The goal is to find the pressure at which the density of Si (diamond) comes to 2.373 g/cm³, give or take 0.007 g/cm³. The tool for this is PBE, run in ABINIT. The calculations could be run only at 0, 1.5, 3, 4.5 and 6 GPa.

The first run, at 0 GPa, gives 2.281 g/cm³.

A known effect guides the next step: pressure raises the density. The value so far is too low. So the search moves to 3 GPa. That run gives 2.354 g/cm³.

The change went the right way without arriving. So the next run moves on to 4.5 GPa. It returns 2.389 g/cm³.

No setting hits the target. The results for 3 GPa and 4.5 GPa, two neighbouring settings, bracket 2.373 g/cm³. Both miss by more than the tolerance. The nearest is 4.5 GPa, which gives 2.389 g/cm³. Drawing a straight line between the two results puts the target at roughly 3.8 GPa.

The table that follows sums up the runs, from first to last.

| pressure (GPa) | density (g/cm³) |
|---|---|
| 0 | 2.281 |
| 3 | 2.354 |
| 4.5 | 2.389 |